Adjustment of biaxial strain in the (001) plane to reach a specified Fermi velocity for ZrN (rock salt)

This search addresses the biaxial strain in the (001) plane at which ZrN (rock salt) attains a Fermi velocity of 10.283 ×10⁵ m/s (tolerance 0.020 ×10⁵ m/s), using SIESTA at the PBE level. No settings other than -3, -1.5, 0, +1.5 and +3 % were available for the calculations.

At 0 %, a value of 10.240 ×10⁵ m/s is obtained. As this value lies below the target and the direction of change is not yet known, a second run is performed at -3 %, giving 10.349 ×10⁵ m/s. A linear estimate from the last two runs places the target near -1.2 %, so the closest available setting, -1.5 %, is used next and yields 10.316 ×10⁵ m/s. No setting meets the tolerance. The neighbouring settings -1.5 % and 0 % give results either side of the target of 10.283 ×10⁵ m/s, but neither lies close enough. The nearer is -1.5 %, with 10.316 ×10⁵ m/s, and a straight line between the two results reaches 10.283 ×10⁵ m/s at about -0.8 %.

A complete list of the runs, in order of execution, is provided in the following table.

| strain (%) | mean Fermi velocity (×10⁵ m/s) |
|---|---|
| 0 | 10.240 |
| -3 | 10.349 |
| -1.5 | 10.316 |